## Choosing from films that contain nitrogen on the basis of ionisation energy

Among 9 films that contain nitrogen, one is sought whose ionisation energy lies within 0.1 eV of 4.8 eV. The ionisation energy is obtained candidate by candidate from PBEsol calculations in the unnamed plane-wave code.

For each candidate, the band gap has already been calculated. The values are as follows.

| candidate | crystal structure | film | band gap (eV) |
|---|---|---|---|
| In2PN(110) | Pmc2_1 | 16.6 Å | 0.371 |
| AlGaAsN(11-20) | P3m1 | 8.8 Å | 0.464 |
| HC2N3(110) | Cmc2_1 | 11.6 Å | 3.002 |
| YScInN3(11-20) | P3m1 | 8.3 Å | 0.798 |
| Ga2PN(11-20) | P3m1 | 5.3 Å | 1.010 |
| Cd3HgGe4N8(010) | – | 14 Å, Hg at the surface | 0.971 |
| ScAlN2(110) | P4/mmm | 19.3 Å | 0.949 |
| ScAl2InN4(11-20) | P3m1 | 5.0 Å | 1.211 |
| Ba2ZnAsN(010) | P2_1/m | 6.2 Å | 0.250 |

Earlier results for films that contain nitrogen show that those with a larger band gap mostly have a higher ionisation energy. This guides the choice of candidate. The search begins with YScInN3(11-20), which gives 3.6 eV. The value lies below the target, so ScAl2InN4(11-20), whose band gap of 1.211 eV is larger, is calculated next, giving 4.8 eV. As the value meets the target of 4.8 eV within the tolerance, the search ends with this crystal.